We ask at which pressure the mean nearest-neighbour distance of GeSn (zinc blende) reaches 2.593 Å within 0.003 Å, and answer this with r2SCAN+rVV10 calculations in VASP 6.6.1. We compute this quantity only at 0, 1, 2 and 4 GPa.

The search begins at 2 GPa, which yields 2.617 Å.

The value so far is too high. Since pressure usually brings the atoms closer together, the next run uses 4 GPa, which gives 2.593 Å.

This run satisfies the tolerance and completes the search.